The minimum direct gap of Cd5SeS4 (Cm) is to be brought to 1.307 eV, within 0.020 eV, by choosing the biaxial strain in the (010) plane. Each run is an r2SCAN calculation in GPAW 26.7.0. The available settings are 0, +1, +2 and +3 %. Runs cannot be performed anywhere else.

Run 1 at 0 %: 1.337 eV. The first run, at the outermost setting, gave a value that is too high. With that, the search can only move in one direction. Next comes +1 %, with a result of 1.253 eV. Between the neighbouring settings 0 % and +1 % the result passes 1.307 eV, but neither comes within the tolerance. The best available is 0 %, giving 1.337 eV. Drawing a straight line between the two results, the target would be reached at about +0.4 %.